We sought the strain along [11-20] under uniaxial stress at which the band gap of AlN (wurtzite) reaches 4.460 eV, within 0.009 eV. The band gap was calculated with PBE+D3(BJ) in SIESTA. Only -2.4, -1.6, -0.8 and 0 % are available as settings for the runs.

The run at 0 % gives 4.287 eV. An extreme setting was tried first. It gave a value that was too low, which left settings on one side only. The second run, with −0.8 %, gave 4.347 eV. The linear estimate is −2.31 %. The nearest setting we can use is −2.4 %. It gives 4.464 eV. This is within the tolerance, and the search ends.

The table summarizes the runs described above in chronological order.

| strain (%) | band gap (eV) |
|---|---|
| 0 | 4.287 |
| −0.8 | 4.347 |
| −2.4 | 4.464 |